This memo describes a search for the biaxial strain in the (010) plane at which Fe3NiB4 (Pm) has a density of 6.89 g/cm³, within 0.01 g/cm³. Each run is a calculation with PBE in VASP. Calculations can be run only at the following settings: 0, +0.8, +1.6 and +2.4 %.

A first run at +1.6 % gives 6.93 g/cm³. With the result too high, the choice of the next setting follows from the fact that stretching a crystal usually lowers its density. Running +2.4 % gives 6.87 g/cm³. Since +1.6 % and +2.4 % are adjacent settings and their results enclose 6.89 g/cm³ without meeting the tolerance, no setting satisfies the search. The nearest result, 6.87 g/cm³, belongs to +2.4 %. Linear interpolation between the two results suggests about +2.13 % for 6.89 g/cm³.